At what biaxial strain in the (001) plane does the volume per atom of TeO2 (P4_12_12) reach 16.25 Å³, to within 0.04 Å³? In this example we answer that question with LAK calculations in VASP. We are limited to a fixed set of settings here, namely 0, +1, +2 and +3 %, so no other values can be chosen.

At 0 %, the first run comes out at 15.48 Å³. So far the value is too low. Since stretching a crystal usually gives it more volume, the next setting to try is +1 %, which gives 15.74 Å³. If we draw a straight line through the last two results, it meets the target at roughly +3.0 %. We therefore run at +3 %, the closest available setting, and get 16.24 Å³. This is within the tolerance, so the search ends here.